You wanted to know at which share of Lu replaced by Ti LuN (rock salt) has a lattice parameter a of 4.48 Å, to within 0.03 Å. I ran PBEsol in ABINIT at several settings to find out. Keep in mind that the calculations can only be done at 0, 25, 50, 75 and 100 %.

First I tried 25 % and got 4.58 Å. Too high, but with only one run I couldn't tell which way to move. A second run at 0 % gave 4.70 Å. A straight line through the last two runs reaches the target at about 46 %. The nearest setting available is 50 %, which gave 4.46 Å. With that, the target of 4.48 Å is met within the tolerance, and the search is done.